Among 11 crystals of three elements, we look for one whose effective electron mass comes to 0.311 mₑ, allowing 0.060 mₑ either way. We calculate the effective electron mass with PBEsol in VASP, one crystal at a time.

The table below lists the minimum direct gap of each candidate, known from earlier calculations.

```
candidate         minimum direct gap (eV)
Sc2Si2O7 (C2/m)                      4.56
CaGeN2 (R-3m)                        1.73
HfGeO4 (I-4m2)                       3.39
SnSiO4 (Ima2)                        2.48
Hf2ZnO5 (Cmcm)                       3.99
GaIn3P4 (R3m)                        0.48
Cd2PbS3 (Cc)                         2.00
Na3InF6 (Fm-3m)                      4.81
SiPb6O8 (P6_3mc)                     2.28
LiClO3 (Pnma)                        4.83
B4AsN3 (P-43m)                       0.41
```

Earlier calculations on crystals of three elements show a trend that guides our choice: crystals of this kind with a larger minimum direct gap mostly have a larger effective electron mass.

We start with Sc2Si2O7, whose effective electron mass comes out as 1.905 mₑ. Since the value exceeds the target, the next candidate should have a smaller minimum direct gap. The calculation for GaIn3P4, whose minimum direct gap is 0.48 eV, gives 0.064 mₑ. Since the value is too low, a crystal with a larger minimum direct gap is chosen next. This is CaGeN2, with 1.73 eV, and it gives 0.288 mₑ. That is within the tolerance, which means we have found the crystal we wanted.